**Screening of films that contain oxygen for electron affinity**

The search seeks, among 11 films that contain oxygen, one with an electron affinity of 6.031 eV to within 0.100 eV, calculating each candidate in turn with vdW-DF-cx in VASP 6.6.1. Before these calculations, the structures were relaxed with PBEsol. For each candidate, the band gap from earlier calculations is as follows.

```
candidate,crystal structure,film,band gap (eV)
TiGeO4(010),Cmmm,16.1 Å,1.063
ZrO2(100),P4_2/nmc,9.0 Å,2.977
SnO2(001),rutile,8.0 Å,0.587
SiO2(100),rutile,8.4 Å,4.779
LaBiO4(001),–,"10 Å, O at the surface",0.623
HfTiO4(100),Pmn2_1,7.8 Å,3.891
ZrTiO4(001),P2/c,10.2 Å,2.292
KLaTi2O6(100),I-42m,10.9 Å,2.429
SiGeO4(010),P2_1/c,8.6 Å,3.060
CsCNO(100),Pnma,11.7 Å,4.021
SnSiO4(100),P-42_1m,8.9 Å,2.015
```

In earlier results for films that contain oxygen, those with a larger band gap mostly showed a smaller electron affinity. Candidates are chosen with this in mind.

The first calculation, of SiGeO4(010), yields 5.510 eV. Since the value is too low, ZrTiO4(001) follows, with its smaller band gap of 2.292 eV. The result is 3.906 eV. The value for ZrTiO4(001) runs against the expected trend, and band gap alone does not determine the outcome. To raise the result, SnO2(001), with a smaller band gap of 0.587 eV, is calculated next: 5.963 eV. It is thus the crystal sought, found after three runs.